One at a time, candidates from 13 germanium-doped crystals are calculated with r2SCAN+rVV10 in the unnamed plane-wave code, until one shows a maximum gap near the Fermi level of 4.7 eV within 0.1 eV.

Earlier calculations give the distance to the site's neighbours of each candidate, as listed below.

| candidate | crystal structure | defect | mean distance to neighbours (Å) |
|---|---|---|---|
| In2Si2O7 | C2/m | Ge-doped, cell of 33 atoms | 2.106 |
| GaBO3 | R-3c | Ge-doped, cell of 40 atoms | 1.769 |
| BiAs2S4 | P1 | Ge-doped, cell of 28 atoms | 2.649 |
| AlPO4 | I-4 | Ge-doped, cell of 30 atoms | 1.921 |
| InAgO2 | R-3m | Ge-doped, cell of 28 atoms | 1.936 |
| Zn2AlCuS4 | I-42m | Ge-doped, cell of 40 atoms | 2.411 |
| WTe2 | P6_3/mmc | Ge-doped, cell of 24 atoms | 2.492 |
| WS2 | P6_3/mmc | Ge-doped, cell of 24 atoms | 2.621 |
| GaCdSbS | R3m | Ge-doped, cell of 28 atoms | 2.579 |
| Bi4Sb2Te8S | C2/m | Ge-doped, cell of 30 atoms | 3.038 |
| LaAsO4 | I4_1/a | Ge-doped, cell of 24 atoms | 1.761 |
| ZrS2 | CdI2 type | Ge-doped, cell of 27 atoms | 2.822 |
| HgSe | P3_221 | Ge-doped, cell of 24 atoms | 2.654 |

The choice is guided by a trend seen in earlier results for germanium-doped crystals: those with a larger distance to the site's neighbours mostly show a smaller maximum gap near the Fermi level. The first candidate is Ge-doped Zn2AlCuS4, with a maximum gap near the Fermi level of 0.8 eV. Since the value is too low, the search turns to a smaller distance to the site's neighbours, choosing Ge-doped LaAsO4 (1.761 Å). It gives 4.8 eV. With this result the target is met, and the search among the crystals is complete.